Our aim is to tune the biaxial strain in the (0001) plane until the mean nearest-neighbour distance of InBSbN (P3m1) equals 1.882 Å within 0.001 Å, with every step computed using PBEsol in VASP 6.6.1. Runs can be made at -1.2, 0, +1.2 and +2.4 %, but not at values in between or beyond these.

The first run, at +2.4 %, gives 1.910 Å. The result up to this point is too high. It is known that stretching a crystal usually moves its atoms apart, so the setting has to be shifted accordingly, and with +1.2 % the calculation gives 1.901 Å. If the last two results are joined by a straight line, the target falls at about -1.3 %. The closest setting on offer is -1.2 %, which gives 1.883 Å. That is within the tolerance around the target of 1.882 Å, which brings the search to an end.

For reference, every run discussed so far is collected in the following table, in the order in which it was carried out.

| strain (%) | mean nearest-neighbour distance (Å) |
|---|---|
| 2.4 | 1.910 |
| 1.2 | 1.901 |
| -1.2 | 1.883 |